In search of the right pressure: the minimum optical phonon frequency of AlFe3 (Fm-3m)

At which pressure does the minimum optical phonon frequency of AlFe3 (Fm-3m) come to 211.2 cm⁻¹, within 3.0 cm⁻¹? I tried to answer this with PET-OMat-S calculations in UPET 0.3.1. Only the following settings could be computed: 0, 2.5, 5 and 10 GPa.

The first calculation, at 10 GPa, comes out at 251.9 cm⁻¹. At the edge of the available range, the first setting gives a value above the target. The search is thus restricted to one side. Setting 2.5 GPa is tried next and yields 210.3 cm⁻¹. This is within the tolerance, so the search is over.